### Target effective electron mass of YBe2N2Cl (P-6m2) via control of biaxial strain in the (0001) plane

Objective: find the biaxial strain in the (0001) plane at which the effective electron mass of YBe2N2Cl (P-6m2) reaches 0.928 mₑ within 0.005 mₑ. Each run is a PBEsol calculation in GPAW 26.7.0. Structural relaxation was performed separately, with PBE. Runs are available only at the following settings: -1.6, -0.8, 0, +0.8 and +1.6 %.

The initial calculation at 0 % yields 0.945 mₑ. Result too high. To establish the direction, the next run is at +1.6 %: 1.039 mₑ. The opposite direction is required. At -0.8 %, the value is 0.931 mₑ. This value lies within the tolerance around the target of 0.928 mₑ, so the search stops here.